Our target is a lattice parameter a of 5.7350 Å for Al2GaB3N6 (Amm2), within 0.0300 Å, and the setting to vary is the pressure. Each run is an LDA calculation in CP2K 2026.2. The choice is limited, as the calculations can be carried out only at 0, 1, 2, 3 and 4 GPa.

At 0 GPa, the starting point, the result is 6.2205 Å. At this point the value is too high. It is well established that pressure usually shortens the lattice parameters, so 2 GPa is the sensible next step. It gives 5.9130 Å. A straight line through the last two runs reaches the target at about 3.2 GPa. The nearest available setting is 3 GPa, which gives 5.8068 Å. If the last two results are joined by a straight line, the target lies at about 3.7 GPa. The nearest setting available, 4 GPa, gives 5.7141 Å. This falls within the tolerance of the target, and the search ends after four runs.